This search finds the pressure that gives Pt3Te4 (R-3m) a density of 11.45 g/cm³, within 0.03 g/cm³. Each run is a PBEsol calculation in VASP. Calculations are available only at 0, 0.5, 1 and 2 GPa.

The first run, at 0 GPa, gives 11.23 g/cm³. The current value is too low, and pressure raises the density. This points to 1 GPa as the next setting. It gives 11.40 g/cm³. That moved toward the target but fell short, so the search continues to 2 GPa, which gives 11.54 g/cm³. The settings 1 GPa and 2 GPa are neighbours, and the target of 11.45 g/cm³ falls between their results. Neither is within tolerance. The best available is 1 GPa, with 11.40 g/cm³. Interpolation between the two suggests about 1.36 GPa.